This search looked for a volume per atom of 10.5 Å³, within 0.7 Å³, among 13 crystals that contain gallium. The volume per atom was computed candidate by candidate with PBE in the unnamed code. Known values of the mean atomic mass for the candidates were as follows.

| candidate | mean atomic mass (u) |
|---|---|
| Ga8H (I-4m2) | 62 |
| Ga3Bi2N3 (P4/mmm) | 84 |
| Ga2SeS2 (P6/mmm) | 57 |
| GaSb2 (P6/mmm) | 104 |
| Ga4O3 (Pm-3m) | 47 |
| ZrGaH4 (P4/mmm) | 27 |
| MgGa3As3 (Pmmm) | 65 |
| Ga3Ir2 (Pm-3m) | 119 |
| GaPSe3 (P4mm) | 68 |
| GaSn2 (I4/mmm) | 102 |
| Ga4Sb3As (Pmm2) | 90 |
| Ga3O4 (Fd-3m) | 39 |
| Ga3In2As3 (P-4m2) | 83 |

For crystals that contain gallium, earlier results indicated that the volume per atom was mostly larger when the mean atomic mass was higher. Candidates were picked on that basis.

The first calculation, for Ga3Bi2N3, returned 30.1 Å³. Too high. A lower mean atomic mass was sought, and Ga3O4, at 39 u, gave 11.4 Å³. Since the value exceeded the target, ZrGaH4 was chosen for its lower mean atomic mass of 27 u. Its result was 9.1 Å³. The search ended without a match. Based on the results so far and the rule that guided the search, the wanted crystal was expected to have a mean atomic mass between 27 u and 39 u, but no untried candidate fell in that range. The closest result was that of Ga3O4, at 11.4 Å³.